At what pressure does the density of ZrVN2 (R-3m) come to 6.695 g/cm³, within 0.010 g/cm³? This is settled by calculations with PET-OMat-S in UPET 0.3.1. Runs could be performed at 0, 2, 4, 6 and 8 GPa and at no other settings.

Starting at 8 GPa, the result is 6.929 g/cm³. The result is too high, and because pressure raises the density, the search moves to 6 GPa, where the value is 6.875 g/cm³.

A straight line through the last two runs reaches the target at about −0.7 GPa. The nearest available setting, 0 GPa, gives 6.701 g/cm³. The result meets the target of 6.695 g/cm³ within the tolerance, so the search stops here.